Which of 15 crystals that contain nickel has a transverse speed of sound of 3.0 km/s, within 0.1 km/s? Calculations with SevenNet-l3i5 in SevenNet are run for one candidate at a time. The table below lists the candidates together with their mean atomic mass, which is already known.

```
candidate,structure,mean atomic mass (u)
Ni5SiAs,P4/mmm,57
CoNiPt2,Pmmm,127
Fe2Ni,I4/mmm,57
Al3NiPt,P3m1,67
CoNiRuSi6,I4mm,43
Al4NiRu,R-3m,45
LaNi2Pt3,Cmmm,140
In2Ni6BiSb,Pmm2,91
CoNiB2,P2_1/m,35
CoNi2IrSi4,Pm,60
NiPt3As8,R-3,104
Ti2FeNiO6,R3,31
Y2NiPtSb2,P-4m2,113
NbNi2Rh,P4/mmm,78
Fe7Ni,Fm-3m,56
```

Earlier work on crystals that contain nickel links the mean atomic mass to the transverse speed of sound inversely. Where the mean atomic mass is higher, the transverse speed of sound mostly falls. This guides the selection. The search starts with LaNi2Pt3, which gives 2.1 km/s. The target lies above this value. The next crystal should have a lower mean atomic mass, and NbNi2Rh, at 78 u, is chosen. Its result is 2.5 km/s. This result is too low. A crystal with a lower mean atomic mass is taken next. This is CoNiRuSi6, with a mean atomic mass of 43 u, and it gives 2.5 km/s. Since the result is too low, a candidate with a lower mean atomic mass is chosen. Ti2FeNiO6 has a mean atomic mass of 31 u and gives 2.9 km/s. It meets the target of 3.0 km/s within the tolerance. The search ends after four runs.